Crystals that contain chlorine with a chosen band gap

Among 11 crystals that contain chlorine, one is wanted with a band gap of 1.43 eV, give or take 0.10 eV. The band gap comes from PBE calculations in VASP 6.6.1, run for one candidate at a time. From earlier calculations, the candidates have the following values of formation energy.

| candidate | structure | formation energy (eV/atom) |
|---|---|---|
| Cs2HfI3Cl3 | R3m | −1.72 |
| Cs2GaAgCl6 | P-3m1 | −1.39 |
| CsRbSn2Cl6 | P4/mmm | −1.45 |
| Ag2Cl3 | R-3c | −0.41 |
| MnTl2CoCl6 | P-3m1 | −0.93 |
| ZnPbCl6 | R-3 | −0.75 |
| Mg4Cd2P2ICl5 | I4/mmm | −1.04 |
| Rb2SnPbCl6 | P4/mmm | −1.46 |
| LiCuBrCl | R3m | −1.08 |
| BaSr3Cl4F4 | I4mm | −3.26 |
| KLiICl | R3m | −1.60 |

The choice here is guided by earlier results for crystals that contain chlorine, where a higher formation energy has mostly come with a smaller band gap.

First up is Cs2HfI3Cl3, with a result of 2.66 eV. Too high. Moving to a higher formation energy, the next choice is LiCuBrCl (−1.08 eV/atom), which yields 1.39 eV. This crystal is within the tolerance, and the search is complete.